Calculations with MACE-MPA-0+D3(BJ), run in MACE 0.3.16, can tell us at which share of Al replaced by Sc the formation energy of YAl3O6 (R3) comes to -3.7528 eV/atom, within a tolerance of 0.0200 eV/atom. Only the following settings can be computed: 0, 33.3, 66.7 and 100 %.

We begin at 33.3 %, which gives -3.3952 eV/atom.

Since the result lies above the target and one run says nothing about the trend, a second run follows at 0 %. The result is -3.3123 eV/atom.

Moving in that direction did not help, so we try 100 % on the opposite side and obtain -3.7445 eV/atom.

The target of -3.7528 eV/atom has now been reached closely enough, and the search finishes after three runs.